This search targets a surface energy of 1.62 J/m² (within 0.09 J/m²) among 9 films with (11-20) faces. I calculate candidates one by one with MACE-MPA-0 in MACE. I start from the mean nearest-neighbour distance values of the candidates, known from earlier calculations and collected in the following table.

```
candidate,crystal structure,film,mean nearest-neighbour distance (Å)
Zr3MoN4(11-20),P-6m2,7.8 Å,2.158
ZnCdSe2(11-20),R3m,4.2 Å,2.463
GaIn2As2P(11-20),P3m1,4.2 Å,2.489
SnPb4Te3S2(11-20),R-3m,6.6 Å,2.927
ZrRuN2(11-20),R-3m,4.9 Å,2.114
In3Pd2(11-20),P-3m1,4.5 Å,2.776
TiCrC2(11-20),R-3m,8.8 Å,1.992
InN(11-20),wurtzite,3.5 Å,2.083
VReB4(11-20),P-6m2,7.1 Å,1.864
```

In earlier results for films with (11-20) faces, candidates with a larger mean nearest-neighbour distance mostly showed a lower surface energy. I choose the next candidate accordingly.

GaIn2As2P(11-20) is calculated first and gives 0.45 J/m². Since the value is too low, the next candidate should have a smaller mean nearest-neighbour distance. I take ZrRuN2(11-20) (2.114 Å), which yields 1.61 J/m². I therefore take this crystal as the one I was looking for, since its result meets the target within the tolerance. In total I made two runs.